The aim here is to find the biaxial strain in the (0001) plane that gives GeSn5C4 (R3m) an in-plane stress of -2.4 GPa within 0.2 GPa. All calculations were done with rev-vdW-DF2 in VASP 6.6.1. Only -1.5, -0.75, +0.75 and +1.5 % can be used as settings.

I started at +1.5 %, which gives 1.5 GPa. I found the value to be too high. As more stretching needs more tensile stress, the next setting to try was +0.75 %, and it gave 0.5 GPa.

A linear estimate from the last two points gives about -1.42 %, so I chose the nearest available setting, -1.5 %. This yields -2.3 GPa. This is within the tolerance of the target, so I stopped the search here.